**A chosen band gap sought among crystals that contain zinc**

Among 14 crystals that contain zinc, one with a band gap of 4.582 eV, within 0.200 eV, was to be found. Candidates were calculated one at a time with HSE06@PBE in GPAW 26.7.0. The crystal structures had been relaxed with PBEsol before these calculations were made.

Below, each candidate is given with its mean atomic mass, which was known in advance.

| candidate | mean atomic mass (u) |
|---|---|
| ZnCd3Te3S (R3m) | 102.2 |
| ZnBeCd4Te4Se2 (P3m1) | 99.4 |
| ZnCdSnO4 (Pmc2_1) | 51.5 |
| Zn2As2O7 (C2/m) | 35.7 |
| ZnPbS2 (P-4m2) | 84.2 |
| MgZnAl3GaO8 (R3m) | 26.3 |
| K4ZnP2 (R-3m) | 40.5 |
| Zn2GeO3 (Cm) | 41.9 |
| MgZn2HgS4 (P3m1) | 60.5 |
| ZnGeO3 (R3c) | 37.2 |
| ZnCl2 (Pna2_1) | 45.4 |
| ZnCd4Se4S (Cm) | 86.3 |
| Rb2MgZnF6 (P4/mmm) | 37.5 |
| MgZnCdHgS4 (P3) | 66.4 |

For crystals that contain zinc, a higher mean atomic mass has been found in earlier results to go mostly with a smaller band gap. The choice was guided by this.

The search was started with ZnGeO3, which gave 3.490 eV.

To bring the result up, MgZnAl3GaO8 was taken next, as its mean atomic mass of 26.3 u is lower. It gave 5.808 eV.

From a straight line through the last two results, a mean atomic mass of about 32.1 u would be needed. Zn2As2O7, with 35.7 u, is the closest of those left and gave 3.953 eV.

No crystal meeting the criteria was identified in three runs. A mean atomic mass in the range 26.3 u to 35.7 u is indicated by the results and by the rule used for the search, but no candidate that has not yet been tried lies in that range. The best result, 3.953 eV, was obtained for Zn2As2O7.